Finding a suitable density among crystals of space group P6_3/mmc that contain selenium

The aim is to find, among 15 crystals of space group P6_3/mmc that contain selenium, a crystal with a density of 5.335 g/cm³, allowing 0.100 g/cm³. Calculations with r2SCAN in VASP 6.6.1 are done for one candidate after another. The known mean atomic mass of each candidate is shown below.

```
candidate,mean atomic mass (u)
BaPdSe3,96.13
Cs3AuSe,134.93
AlCuSe2,62.12
Nb4VSe8,81.10
ScSe,61.96
LiSe,42.96
HgSe,139.78
NaNbSe2,68.46
ZnSe,72.18
ZrPbSe3,107.07
PbSe,143.09
LaSeF,78.96
GaCuSe2,72.80
MgSe2,60.75
Zr2SeC,68.36
```

Within crystals of space group P6_3/mmc that contain selenium, earlier results link a higher mean atomic mass to a higher density in most cases, which offers a guide for the search.

1. We begin with HgSe, for which the calculation gives 7.882 g/cm³.
2. Since the value is too high, we move to a crystal with a lower mean atomic mass, namely ZnSe at 72.18 u. Its result is 5.183 g/cm³.
3. Fitting a straight line to the last two results places the target at a mean atomic mass of about 75.99 u. Among those left, LaSeF with 78.96 u comes closest, and the calculation returns 6.195 g/cm³.
4. A straight line through the last two results puts the target at a mean atomic mass of about 73.20 u. Among the remaining candidates, GaCuSe2 comes nearest, at 72.80 u, and it gives 5.321 g/cm³.

Since this result falls within the tolerance, this is the crystal that was sought, found after four runs.